The aim is to find the pressure at which the density of SiGeO4 (Cmmm) reaches 5.341 g/cm³, within 0.006 g/cm³. Calculations with PBEsol in Quantum ESPRESSO 7.5 answer this. Only the settings 0, 1.5, 3 and 6 GPa were available for the runs.

The first run, at 0 GPa, gives 5.283 g/cm³.

The result so far is too low. It is known that pressure raises the density. The next run therefore uses 1.5 GPa. It gives 5.314 g/cm³.

By a linear estimate, the target lies at roughly 2.8 GPa. The run is made at 3 GPa, the nearest available setting. It returns 5.344 g/cm³.

The result is within the tolerance. No further runs are needed.

For reference, every run from this screening is given below. The rows follow the order of execution.

```
pressure (GPa),density (g/cm³)
0,5.283
1.5,5.314
3,5.344
```